### Finding the share of Te replaced by Se that gives SnTe (rock salt) a chosen mean nearest-neighbour distance

Our task is to find the share of Te replaced by Se for which the mean nearest-neighbour distance of SnTe (rock salt) comes to 3.0711 Å, allowing a deviation of 0.0090 Å. The calculations are done with PBE in the unnamed plane-wave code. Only a fixed set of settings is available for the runs, namely 0, 25, 50, 75 and 100 %.

To start, we try 25 %, which gives 3.1635 Å.

This is too high, and a single run does not tell us which way to go. So we make a second run, at 0 %, which gives 3.2035 Å.

Assuming the result changes linearly through the last two runs, the target lies at about 83 %. Using the nearest possible setting, 75 %, we obtain 3.0751 Å.

That is close enough to the target of 3.0711 Å, and no further runs were needed. In total the search took three runs.